The strain along [1-100] under uniaxial stress that gives VWSe2S2 (P-6m2) a chosen mean nearest-neighbour distance

Runs with PBE+D3(BJ) in VASP 6.6.1 search for the strain along [1-100] under uniaxial stress that brings the mean nearest-neighbour distance of VWSe2S2 (P-6m2) to 2.4434 Å, within 0.0001 Å. Runs are possible only at -2, -1, 0, +1 and +2 %.

A first calculation at 0 % returns 2.4430 Å. So far the result is too low, and stretching a crystal usually moves its atoms apart. That points to +1 %, which gives 2.4433 Å. That is within the tolerance of the target, so the search ends.